**Picking a crystal from films that contain sulfur by its electron affinity**

This page records a search among 10 films that contain sulfur for an electron affinity of 3.93 eV (tolerance 0.10 eV). Calculations were done one by one with RPBE in GPAW 26.7.0. The crystal structures were relaxed with PBE before these calculations.

From earlier calculations I have the band gap for every candidate:

| candidate | crystal structure | film | band gap (eV) |
|---|---|---|---|
| PtS(101) | P4_2/mmc | 9.2 Å | 0.364 |
| ZnS(110) | zinc blende | 7.7 Å | 2.548 |
| Zn2SeS(11-20) | P3m1 | 3.9 Å | 2.959 |
| Ge3TeSeS(010) | Cm | 8.0 Å | 0.986 |
| Cs3Na6B3S2O7(100) | – | 9 Å, S at the surface | 1.668 |
| InCuSeS(11-20) | R3m | 6.0 Å | 0.430 |
| BeS(110) | zinc blende | 5.2 Å | 3.921 |
| Pb2SeS(11-20) | R-3m | 8.6 Å | 1.365 |
| Zn2CdS3(100) | I-4m2 | 3.9 Å | 2.650 |
| Ti2SO3(100) | – | 9 Å, S at the surface | 0.232 |

For films that contain sulfur, earlier results point to a pattern: a larger band gap usually comes with a smaller electron affinity. That is what I went by here.

1. The search starts at InCuSeS(11-20), whose electron affinity is 4.19 eV.
2. Too high. I moved to Ge3TeSeS(010), whose band gap is larger at 0.986 eV, and got 3.89 eV.

This crystal fits the target within the tolerance, and I stopped the search after two runs.